This section records a search for the pressure that brings the density of GaIn4Sb4As (R-3m) to 6.87 g/cm³, with a tolerance of 0.01 g/cm³. All runs use PET-OMat-S in UPET 0.3.1. Calculations are available only at the following settings: 0, 0.5, 1 and 2 GPa.

The first setting tried is 0 GPa, and the value there is 6.74 g/cm³. It is known that pressure raises the density. With the current value too low, the next run therefore uses 0.5 GPa and returns 6.81 g/cm³.

A straight line through the last two runs reaches the target at about 0.93 GPa. The nearest available setting is 1 GPa, which gives 6.87 g/cm³. The result agrees with the target of 6.87 g/cm³ within the tolerance, so the search stops here.